The question addressed here is at which share of Zn replaced by Mg the lattice parameter a of Zn5CdSe6 (P3m1) reaches 3.9774 Å, within 0.0100 Å, and calculations with VASP 6.6.1 at the LDA level are used to answer it. It should be kept in mind that the available settings are limited to 0, 20, 60, 80 and 100 %.

Starting at 100 %, one obtains 4.1933 Å. A value that is too high at the very end of the range leaves only the settings on one side to be tried, and the search accordingly moved to 80 %, where the result was 4.1424 Å.

A straight line through the last two runs reaches the target at about 15 %, and the nearest available setting, 20 %, gives 4.0116 Å. A linear estimate based on the two latest runs gives roughly 4 %, and the calculation at the closest available setting, 0 %, returns 3.9794 Å. This lies within the tolerance, and the search ended there.